# Adjusting biaxial strain in the (100) plane to reach a chosen mean nearest-neighbour distance in PbTiO3 (P4mm)

Task: find the biaxial strain in the (100) plane at which the mean nearest-neighbour distance of PbTiO3 (P4mm) reached 2.0329 Å, within 0.0009 Å. Calculations were run with WC in SIESTA. Settings available for the runs: 0, +1.2, +2.4 and +3.6 %. Nothing in between could be run.

The first run, at +3.6 %, gave 2.0150 Å. The result of the first run, made at an end of the range of settings, was too low. That left only the settings on one side. +2.4 % was tried next and gave 2.0201 Å. From a straight line through the last two points, the target lay at about −0.6 %. At 0 %, the nearest available setting, the result was 2.0323 Å. That met the target within the tolerance. The search was closed after three runs.